**Screening crystals that contain gallium by effective hole mass**

Goal: an effective hole mass of 0.168 mₑ, within 0.010 mₑ, among 13 crystals that contain gallium. The effective hole mass comes from PBEsol+D3(BJ) calculations in SIESTA, one candidate at a time. Before these calculations, all structures were relaxed with PBEsol.

Earlier calculations already give the band gap for every candidate. These values are collected in the following table.

```json
[
  {"candidate": "Al2GaSb3 (Cc)", "band gap (eV)": 1.00},
  {"candidate": "AlGa2InP4 (Pm)", "band gap (eV)": 1.24},
  {"candidate": "GaCuTe2 (I-42d)", "band gap (eV)": 0.47},
  {"candidate": "Al3GaInAs5 (Imm2)", "band gap (eV)": 1.02},
  {"candidate": "Al2GaAs3 (Cc)", "band gap (eV)": 1.43},
  {"candidate": "Al2GaP2N (I-4m2)", "band gap (eV)": 0.34},
  {"candidate": "Ga3AsP2 (Cm)", "band gap (eV)": 1.05},
  {"candidate": "Al2GaAsP2 (I-4m2)", "band gap (eV)": 1.42},
  {"candidate": "AlGaInAs3 (P1)", "band gap (eV)": 0.71},
  {"candidate": "NaGaTe2 (I-42d)", "band gap (eV)": 1.49},
  {"candidate": "Al2GaInO6 (Cm)", "band gap (eV)": 2.10},
  {"candidate": "Ga2BP3 (Imm2)", "band gap (eV)": 0.69},
  {"candidate": "AlGa7P8 (P-4m2)", "band gap (eV)": 1.42}
]
```

The choice is guided by earlier results for crystals that contain gallium. In these, crystals with a larger band gap mostly also have a larger effective hole mass.

First candidate: Ga3AsP2, with an effective hole mass of 0.200 mₑ. Since the value is too high, a smaller band gap is needed. Al3GaInAs5 has 1.02 eV and gives 0.173 mₑ. The target is met by Al3GaInAs5, with 0.173 mₑ, after two runs in all.